Using VASP with r2SCAN, the electron affinity is calculated for candidates from 10 films with (0001) faces, one at a time, until one reaches 4.006 eV within 0.100 eV.

The candidates and their band gap, as obtained in earlier calculations, are tabulated below.

```
candidate,crystal structure,film,band gap (eV)
C(0001),P6_3/mmc,"12.4 Å, H-capped",2.966
SiGe(0001),P-6m2,"6.4 Å, H-capped",1.287
Bi(0001),R-3m,3.9 Å,0.724
In2O3(0001),R-3c,4.8 Å,1.642
MgTiO3(0001),R-3,4.6 Å,3.966
LaCl3(0001),P6_3/m,6.6 Å,4.036
ScInO3(0001),R-3,9.6 Å,3.468
BaMo3Te3(0001),P6_3/m,4.6 Å,1.131
Sn3N4(0001),P6_3/m,3.4 Å,1.535
LaOF(0001),R-3m,20.1 Å,4.530
```

The choice is guided by earlier results for films with (0001) faces, in which a larger band gap usually accompanies a smaller electron affinity.

1. A first calculation, for C(0001), returns 0.417 eV.
2. The result lies below the target. The next choice, Bi(0001), has a smaller band gap of 0.724 eV and gives 4.103 eV.

This crystal is therefore the one being looked for.